Using PBE as run in VASP 6.6.1, calculations are performed for CdS (zinc blende) at several values of the pressure until its mean nearest-neighbour distance lies within 0.003 Å of 2.548 Å. For this question, the available settings are 0, 1, 2 and 4 GPa. Runs at any setting in between cannot be made.

The first calculation, at 0 GPa, gives 2.568 Å. Pressure usually brings the atoms closer together, as is known from physics. With the current value too high, this fixes the side on which the next setting lies, and 2 GPa was therefore run. Its result was 2.540 Å. By a linear estimate from the two most recent runs, the target lies at about 1.4 GPa. The calculation at the nearest available setting, 1 GPa, gives 2.554 Å. The target of 2.548 Å lies between the results for 1 GPa and 2 GPa, which are neighbouring settings, yet neither result falls within the tolerance. The closest is 1 GPa, with 2.554 Å. A straight line between the two results reaches the target at about 1.4 GPa.